## Searching crystals that contain sulfur for a crystal of given minimum direct gap

Goal: find, among 12 crystals that contain sulfur, one with a minimum direct gap of 1.81 eV (±0.06 eV). Each candidate is calculated in turn with GLLB-SC in GPAW. All structures had been relaxed with r2SCAN before these runs. The mean atomic mass is already known for each candidate:

```json
[
  {"candidate": "Li2AsPS6 (Cm)", "mean atomic mass (u)": 31.21},
  {"candidate": "GaCuS2 (I-42d)", "mean atomic mass (u)": 49.35},
  {"candidate": "Mg2SeS (P-4m2)", "mean atomic mass (u)": 39.91},
  {"candidate": "Cd3Se2S (R3)", "mean atomic mass (u)": 87.87},
  {"candidate": "Cd2HgSeS2 (Imm2)", "mean atomic mass (u)": 94.75},
  {"candidate": "Cd5SeS4 (Cm)", "mean atomic mass (u)": 76.93},
  {"candidate": "Mg8TeSe3S4 (P3m1)", "mean atomic mass (u)": 42.95},
  {"candidate": "MgCdSeS (P3m1)", "mean atomic mass (u)": 61.94},
  {"candidate": "Hg2Pb6Se5S3 (Pm)", "mean atomic mass (u)": 133.46},
  {"candidate": "Cd5HgS6 (Cm)", "mean atomic mass (u)": 79.58},
  {"candidate": "VCu3Se2S2 (Cmm2)", "mean atomic mass (u)": 57.96},
  {"candidate": "AgGaS2 (I-42d)", "mean atomic mass (u)": 60.43}
]
```

The choice uses a trend from earlier results for crystals that contain sulfur: where the mean atomic mass is higher, the minimum direct gap is mostly smaller.

The first candidate is Cd5SeS4, with a minimum direct gap of 2.00 eV. Since the value is too high, the next candidate is Cd5HgS6, whose mean atomic mass is higher (79.58 u). Result: 1.83 eV. This crystal fits, so the search stops.